**Selection of a crystal by density from crystals that contain silicon**

A density of 5.564 g/cm³, to within 0.200 g/cm³, is the aim of a search among 11 crystals that contain silicon. Candidates are calculated one at a time with rigid-ion Morse in LAMMPS.

Known values of the mean atomic mass are given for all candidates in the following table.

```json
[
  {"candidate": "Ti2SiSnO8", "structure": "Pmmm", "mean atomic mass (u)": 31},
  {"candidate": "Li2ZnSiGeO6", "structure": "P2", "mean atomic mass (u)": 25},
  {"candidate": "Ca2SiO4", "structure": "I4/mmm", "mean atomic mass (u)": 25},
  {"candidate": "ZrSi2O6", "structure": "C222", "mean atomic mass (u)": 27},
  {"candidate": "Ba6SiGeO10", "structure": "I-42m", "mean atomic mass (u)": 60},
  {"candidate": "TiSiO4", "structure": "Fmmm", "mean atomic mass (u)": 23},
  {"candidate": "SiSn3O8", "structure": "Immm", "mean atomic mass (u)": 43},
  {"candidate": "SiGe3O8", "structure": "Immm", "mean atomic mass (u)": 31},
  {"candidate": "ZrSiO4", "structure": "P4/nbm", "mean atomic mass (u)": 31},
  {"candidate": "SiSn3O8", "structure": "P2", "mean atomic mass (u)": 43},
  {"candidate": "Mg2ZrSiO6", "structure": "R3", "mean atomic mass (u)": 26}
]
```

Earlier results for crystals that contain silicon indicate that a higher mean atomic mass mostly comes with a higher density, and the candidates are chosen with this in mind.

As the first candidate, TiSiO4 is calculated, and its density comes out as 1.865 g/cm³.

As the value is too low, SiSn3O8 (P2) is calculated next, its mean atomic mass being higher at 43 u. The result is 6.481 g/cm³.

This is too high, so a crystal with a lower mean atomic mass is taken next: SiGe3O8, with 31 u. It gives 5.657 g/cm³.

The target is met by this crystal, so no further candidates are examined.